I want to know at which biaxial strain in the (0001) plane the density of Zr3HfSe8 (P-3m1) reaches 5.98 g/cm³, within 0.01 g/cm³. I answer this with MACE-MPA-0+D3(BJ) calculations in MACE. The available runs cover 0, +0.5, +1 and +1.5 % and nothing in between.

The first run, at 0 %, gives 6.15 g/cm³.

With the value too high, I used what is known from physics: stretching a crystal usually lowers its density. That pointed me to +0.5 %, and the run gave 6.09 g/cm³.

The linear estimate from the last two points is +1.42 %. I take +1.5 % as the nearest available setting. It gives 5.98 g/cm³.

That is within the tolerance, so I ended the search here after three runs.